Setting the transverse strain of Pd4Pt2Si2Ge (Amm2) by strain along [001] under uniaxial stress

For Pd4Pt2Si2Ge (Amm2), which strain along [001] under uniaxial stress gives a transverse strain of 0.31 % within 0.06 %? Calculations with PBE in the unnamed plane-wave code answer this. The run grid is fixed at -1.6, -0.8, +0.8 and +1.6 %. Points between these settings cannot be run.

We begin at +0.8 % and get -0.30 %.

It is known that a crystal that is stretched in one direction usually shrinks across it. The value is too low, so -1.6 % is the next setting. It gives 0.62 %.

A straight line through the last two runs reaches the target at about -0.79 %. The nearest available setting is -0.8 %. It gives 0.31 %.

This is within the tolerance. The search ends after three runs.